**Selecting a crystal from crystals of two elements by its elastic constant C11**

In this protocol the elastic constant C11 of 11 crystals of two elements is calculated one crystal after the other with revPBE+D3(BJ) in Quantum ESPRESSO until one of them reaches 179 GPa within 7 GPa. The starting point is the mean nearest-neighbour distance of the candidates, taken from earlier calculations and given in the following table.

| candidate | structure | mean nearest-neighbour distance (Å) |
|---|---|---|
| MgO | rock salt | 2.10 |
| MgTe | zinc blende | 2.76 |
| BaO | rock salt | 2.78 |
| Li3Au | Fm-3m | 2.59 |
| ZnCl2 | P4_2/nmc | 2.29 |
| CaO | rock salt | 2.39 |
| ZnTe | zinc blende | 2.62 |
| Li3Cd | Fm-3m | 2.74 |
| HgTe | zinc blende | 2.83 |
| SrO | rock salt | 2.58 |
| HgSe | zinc blende | 2.67 |

Among crystals of two elements, a larger mean nearest-neighbour distance has in earlier results mostly gone together with a lower elastic constant C11. The search uses this to decide which candidate to try. The calculation for HgTe, the first candidate, yields 48 GPa. Because the last result is too low, we move to SrO, whose mean nearest-neighbour distance of 2.58 Å is smaller. The calculation yields 177 GPa. Since the value falls inside the tolerance, the search ends here with this crystal as the one sought.